### Target mean nearest-neighbour distance of Al3GaAs2P2 (Pm) and the corresponding strain along [010] under uniaxial stress

Calculations with GFN1-xTB in tblite were used to find the strain along [010] under uniaxial stress at which Al3GaAs2P2 (Pm) attains a mean nearest-neighbour distance of 2.3894 Å, within 0.0008 Å. The settings available for the runs are limited to -4.5, -3, -1.5 and 0 %.

At -4.5 %, the first calculation yielded 2.3734 Å. Because stretching a crystal usually moves its atoms apart, a value that is too low indicates on which side the next setting should lie. Accordingly, -1.5 % was tried, with a result of 2.3843 Å. By a linear estimate, the target is reached at about -0.1 %. The run at the nearest setting, 0 %, yielded 2.3892 Å. With this, the target was reached to within the tolerance after three runs in total.